A search of crystals that contain boron for a chosen formation energy

The question is which of 9 crystals that contain boron has a formation energy of -0.328 eV/atom, within 0.020 eV/atom. The formation energy is calculated with PBEsol+D3 in GPAW, one candidate at a time.

For each candidate the mean nearest-neighbour distance is already known from earlier calculations, and these values are collected in the following table.

| candidate | structure | mean nearest-neighbour distance (Å) |
|---|---|---|
| AlBAsN | R3m | 1.79 |
| GaB2PN2 | I-4m2 | 1.77 |
| GaB5P6 | P31m | 1.99 |
| Ga3BN4 | P-43m | 1.75 |
| In2BAsP2 | Imm2 | 2.18 |
| GaBP2 | Cm | 2.06 |
| GaB3N4 | P-43m | 1.65 |
| GaBP2 | P3m1 | 2.07 |
| Ga2BP3 | Cmc2_1 | 2.10 |

Among crystals that contain boron, a larger mean nearest-neighbour distance has generally gone together with a higher formation energy in earlier results, which helps to decide which candidate to try. Starting with GaB3N4, the calculation gives -0.842 eV/atom. That is too low, so a crystal with a larger mean nearest-neighbour distance is chosen next: GaBP2 (Cm), whose mean nearest-neighbour distance is 2.06 Å. It gives -0.296 eV/atom. Since the result lies above the target, the next candidate should have a smaller mean nearest-neighbour distance. The crystal GaB5P6, with 1.99 Å, gives -0.339 eV/atom. The result lies within the allowed deviation from the target, and this crystal ends the search.